## Lattice parameter c of NaCuO2 (C2/m) as a function of share of O replaced by F

The question is which share of O replaced by F brings the lattice parameter c of NaCuO2 (C2/m) to 6.145 Å, within 0.002 Å. It is answered by PBE calculations carried out with VASP. Runs are available at 0, 8.33, 16.67 and 25 % and at no intermediate or further settings.

The first calculation is done at 16.67 % and gives 6.164 Å. Too high a value was obtained. With only one run the direction is unknown, so a second one is done at 0 %. It gives 6.128 Å. A linear estimate from the last two results gives about 7.9 %. The closest setting that can be used is 8.33 %, and it gives 6.145 Å. This is within the tolerance, so the search ends after three runs.